### Target Young's modulus among crystals that contain antimony

I look among 9 crystals that contain antimony for one with a Young's modulus of 77.1 GPa within 3.0 GPa, calculating each candidate in turn with r2SCAN in the unnamed plane-wave code.

I list below the formation energy of each candidate, as known from earlier calculations.

| candidate | structure | formation energy (eV/atom) |
|---|---|---|
| LiLuRhSb | F-43m | -0.91 |
| InSb | zinc blende | -0.25 |
| GaIn6Sb7 | R3 | -0.24 |
| Al6SbAsP4 | C222 | -0.61 |
| Ga6SbAsP4 | C222 | -0.43 |
| LiScRhSb | F-43m | -0.95 |
| In6SbAsP4 | C222 | -0.33 |
| PtSb | NiAs type | -0.43 |
| LiYRhSb | F-43m | -0.93 |

My choice was guided by earlier results for crystals that contain antimony. In these, a higher formation energy mostly comes with a lower Young's modulus.

My first calculation is for LiScRhSb and gives 154.7 GPa. To bring the value down, I pick In6SbAsP4, with a higher formation energy (-0.33 eV/atom), and get 78.8 GPa. This is the crystal I was looking for.